Calculations with PET-OMat-S in UPET, performed for one candidate at a time, were used to find which of 13 crystals that contain titanium has a density of 9.370 g/cm³, within 0.200 g/cm³. Each candidate's mean atomic mass, known in advance, appears in the table below.

```json
[
  {"candidate": "TiTaNbN3 (P-62c)", "mean atomic mass (u)": 60.6},
  {"candidate": "YTi3N4 (Pm-3m)", "mean atomic mass (u)": 36.1},
  {"candidate": "Ba2TiTaO6 (P4/mmm)", "mean atomic mass (u)": 59.9},
  {"candidate": "Ti2AlCu (Cmmm)", "mean atomic mass (u)": 46.6},
  {"candidate": "Ti3SiN2 (Amm2)", "mean atomic mass (u)": 33.3},
  {"candidate": "Ti3CrN4 (P-6m2)", "mean atomic mass (u)": 31.5},
  {"candidate": "CsRbTi4P2C2 (I4mm)", "mean atomic mass (u)": 49.6},
  {"candidate": "Zr3TiO8 (I-42m)", "mean atomic mass (u)": 37.5},
  {"candidate": "Hf2TiNb2C5 (I4mm)", "mean atomic mass (u)": 65.1},
  {"candidate": "TiSi2C3 (I-4m2)", "mean atomic mass (u)": 23.3},
  {"candidate": "MgTiN2 (P3m1)", "mean atomic mass (u)": 25.0},
  {"candidate": "HfTi3O8 (P2/m)", "mean atomic mass (u)": 37.5},
  {"candidate": "HfTiPb2O6 (R3m)", "mean atomic mass (u)": 73.7}
]
```

For crystals that contain titanium, earlier results indicate that the density is mostly higher where the mean atomic mass is higher. This served as a guide in the search.

For Ti3CrN4, the first candidate, the calculated density is 5.575 g/cm³. Next, Ba2TiTaO6 was chosen for its higher mean atomic mass of 59.9 u, since the previous value was too low. It yields 7.265 g/cm³. With the value below the target, we turned to Hf2TiNb2C5, whose mean atomic mass is higher at 65.1 u, giving 9.286 g/cm³. The search among crystals stopped here, with the sought crystal identified after three runs.